**Picking a crystal by its shear modulus from crystals of space group P2/m**

Among 12 crystals of space group P2/m, which reaches a shear modulus of 85.65 GPa to within 5.00 GPa? UPET calculations with PET-OMat-S, one candidate at a time, will tell. Earlier calculations give the following formation energies for the candidates.

```
candidate    formation energy (eV/atom)
HfTiNb2N4                        −1.380
BaCaMg4P4                        −0.937
Sc7AlN8                          −1.841
CoNiAu2Sn4                       −0.187
Al5Cu2Ru3                        −0.567
Ge3C                              0.514
HfTi7N8                          −1.777
ZrHf2MoN4                        −1.437
HfNb2N3                          −1.228
SrYbMg4Sb4                       −0.613
Al5Ni2CuRu2                      −0.615
CoNiCuAgSn4                      −0.063
```

Among crystals of space group P2/m, a higher formation energy has mostly gone with a lower shear modulus in earlier results, and the search uses this.

1. We start with HfTi7N8 and obtain 152.00 GPa.
2. Above the target. Next is Al5Ni2CuRu2, whose formation energy is higher at −0.615 eV/atom, with a result of 86.28 GPa.

This crystal matches the target value 85.65 GPa, so the search stops after two runs.